### Screening crystals of space group C2/m by electronic permittivity

Calculations with r2SCAN+D3(BJ)-ATM in the unnamed plane-wave code are run on one candidate at a time to find which of 9 crystals of space group C2/m has an electronic permittivity of 3.83, within 0.20. Earlier calculations give the band gap of each candidate, and these values are listed in the following table.

| candidate | band gap (eV) |
|---|---|
| Nb2O5 | 2.7 |
| Sr4TiSnO8 | 3.7 |
| CaC2 | 2.6 |
| Sc4InN5 | 1.1 |
| ZnCd2C3N6 | 2.7 |
| Sc4AlN5 | 0.6 |
| BaC2 | 2.4 |
| Y2InCu3O6 | 2.2 |
| AlCl3 | 5.9 |

Since earlier results for crystals of space group C2/m show that those with a larger band gap mostly have a lower electronic permittivity, the band gap served as a guide in choosing the next candidate. Calculating AlCl3 first yields an electronic permittivity of 2.95. That result is too low, so the next candidate is a crystal with a smaller band gap: Nb2O5, whose band gap is 2.7 eV. It gives 4.74. Drawing a straight line through the two most recent results places the target near a band gap of 4.3 eV. The nearest remaining candidate is Sr4TiSnO8 (3.7 eV), which yields 4.00. That result matches the target of 3.83, so this crystal is the one that was sought.